## Finding the wanted work function among films that contain magnesium

The question is which of 14 films that contain magnesium has a work function of 5.309 eV, within 0.080 eV. I calculate the work function with PBEsol in VASP, one candidate at a time. Here is the mean nearest-neighbour distance for each candidate, as known from earlier calculations.

| candidate | crystal structure | film | mean nearest-neighbour distance (Å) |
|---|---|---|---|
| MgAgSb(110) | half-Heusler | 4.6 Å | 2.690 |
| Sr3CaMg2P3Br3(110) | – | 9 Å, Mg at the surface | 2.924 |
| MgCuSe2(100) | Pmn2_1 | 6.0 Å | 2.380 |
| LiMg2(10-10) | P-3m1 | 8.2 Å | 3.026 |
| MgCuS2(100) | C2/m | 10.0 Å | 2.353 |
| Mg2Zn3CuO6(10-10) | – | 10 Å, Cu at the surface | 1.977 |
| Mg2ZnNiSn2(11-20) | R3m | 8.7 Å | 2.579 |
| LuYMgAl(110) | F-43m | 5.1 Å | 3.022 |
| MgPb(100) | Pmma | 16.0 Å | 3.187 |
| LiMg2Pt(110) | Heusler | 6.8 Å | 2.689 |
| MgCd3(0001) | P6_3/mmc | 10.0 Å | 3.060 |
| Y3Mg3InTl2(10-10) | – | 13 Å, In at the surface | 2.980 |
| Mg2Au3(0001) | P-3m1 | 5.6 Å | 2.667 |
| CaLaMg2Ag4(110) | – | 10 Å, Ca at the surface | 2.869 |

I let earlier results for films that contain magnesium guide the choice. In those, the work function is mostly smaller where the mean nearest-neighbour distance is larger. I start with LiMg2(10-10), which gives 3.531 eV. Too low, so I move to a smaller mean nearest-neighbour distance. MgCuS2(100) has 2.353 Å and comes out at 5.256 eV. That is within the tolerance, so this is the crystal the search was for.